Calculations with PBE in GPAW 26.7.0 were used to determine the thickness of a film with (110) faces at which the mean nearest-neighbour distance of GaSb (zinc blende) reaches 2.6775 Å, within 0.0006 Å. No settings other than 4.4, 8.8, 13.2 and 17.6 Å were considered in the calculations.

The search is started at 4.4 Å, where 2.6421 Å is obtained. A value that was too low was obtained in the first run, which used one of the two extreme settings. The remaining candidates all lay on one side, and 13.2 Å was taken next. The result was 2.6778 Å. The target 2.6775 Å is thereby reached within the tolerance, and no further runs were made.